Out of 10 crystals of four elements, one with a volume per atom of 23.87 Å³ is wanted, within 0.80 Å³. The volume per atom of each candidate is calculated separately, with PET-MAD-S 1.6+D3(BJ) in UPET 0.3.1. Below is a table of the candidates and their known mean atomic mass.

| candidate | mean atomic mass (u) |
|---|---|
| Zn2Cd3Te3S2 (R3m) | 91.5 |
| Cs2CaH2Cl2 (P4/mmm) | 54.1 |
| AlGa2Sb2As (Imm2) | 80.8 |
| Ga4TeSe2S (R3m) | 74.6 |
| ZnCdH2F2 (Cmmm) | 36.3 |
| ZrSn3Se3S5 (P1) | 70.4 |
| In2SiGeO7 (Cm) | 40.2 |
| NbReMoS6 (Cm) | 63.0 |
| ZnHgTeSe (Pmm2) | 118.1 |
| SrCaSbI (P4/mmm) | 94.1 |

The selection is guided by a trend seen in earlier results for crystals of four elements: a higher mean atomic mass mostly comes with a larger volume per atom.

We start with NbReMoS6, which gives 18.10 Å³.

The result is below the target. We therefore move to a crystal with a higher mean atomic mass, namely AlGa2Sb2As (80.8 u), which gives 26.46 Å³.

A linear estimate puts the target at a mean atomic mass of about 75.3 u. Of the remaining crystals, Ga4TeSe2S comes closest with 74.6 u, and its calculation gives 24.91 Å³.

From the last two results, a straight line reaches the target at a mean atomic mass of roughly 70.4 u. The remaining candidate closest to this is ZrSn3Se3S5, at 70.4 u, and it gives 24.18 Å³.

This is the crystal the search was looking for.